I wanted to find the biaxial strain in the (001) plane at which the maximum zone-centre phonon frequency without LO shift of AlRu (CsCl type) reaches 298.05 cm⁻¹, within 2.00 cm⁻¹, using PBE calculations in CP2K. My runs are restricted to a fixed set of settings, namely -2.4, -1.2, 0, +1.2 and +2.4 %.

I started at 0 % and obtained 305.99 cm⁻¹. With the value too high and only one run done, I chose +2.4 % as a probe. It gave 291.42 cm⁻¹. The linear estimate from the two latest runs is +1.3 %. Taking the nearest setting, +1.2 %, I obtained 299.26 cm⁻¹. The result lies within the tolerance of the target, so no further runs are needed.

The table below lists all runs described above in the order in which I made them.

```
strain (%)  max. phonon at Γ, no LO shift (cm⁻¹)
0                                         305.99
2.4                                       291.42
1.2                                       299.26
```